**The effective hole mass of single layers and the search for a match**

This search runs through 13 single layers, one calculation at a time, until one has an effective hole mass of 1.12 mₑ, within 0.03 mₑ. All calculations use r2SCAN+rVV10 in VASP.

Earlier calculations already provide the minimum direct gap of each candidate, as listed below.

| candidate | minimum direct gap (eV) |
|---|---|
| BN | 5.42 |
| PbI2 | 3.29 |
| GeH | 1.57 |
| SnSeS | 1.74 |
| SnSb2Te4 | 0.79 |
| SnSe2 | 1.45 |
| SnS2 | 2.21 |
| Ag2WSe4 | 1.50 |
| MoTe2 | 1.17 |
| PtSn2Se3S3 | 1.53 |
| MgSnP2S6 | 2.64 |
| PbBi2Te4 | 1.52 |
| ScInTe3 | 1.00 |

Earlier results for single layers show that those with a larger minimum direct gap mostly have a larger effective hole mass as well. This trend guides the choice among the candidates.

The first candidate is Ag2WSe4, whose effective hole mass comes out at 0.47 mₑ.

This is too low, so the next candidate should have a larger minimum direct gap: PbI2, with 3.29 eV. It gives 1.12 mₑ.

This result is within the tolerance, and so this crystal is the answer to the search.